The biaxial strain in the (001) plane at which Sc2SiGeO7 (Cm) reaches the strain normal to the plane I was after

At which biaxial strain in the (001) plane does the strain normal to the plane of Sc2SiGeO7 (Cm) come to 1.691 %, within 0.200 %? I tried to answer this with PET-OMat-S calculations in UPET. The settings available to me were limited to -1.6, -0.8, +0.8 and +1.6 %.

My first run, at +0.8 %, gives −0.807 %.

So far the value was too low. It is well established that a crystal that is stretched in a plane usually gets thinner across it, so the next setting to try was −1.6 %, and it gave 1.642 %.

Since this is within the tolerance, there was no need for another run.